The task is to find the share of Ti replaced by V at which Ti2N (rutile) has a distance to the site's neighbours of 2.0026 Å, within 0.0040 Å. I use SevenNet-l3i5 in SevenNet 0.13.0 for the calculations. You can choose among 0, 6.25, 12.5 and 25 %, since these are the settings at which runs can be done.

I begin with 12.5 %, which yields 2.0293 Å.

I am above the target and do not yet know in which direction to go. At 25 % I get 2.0018 Å.

That is close enough to 2.0026 Å, and the search ends.

Between the runs, an interpolation puts the exact value of 2.0026 Å at about 24.64 %.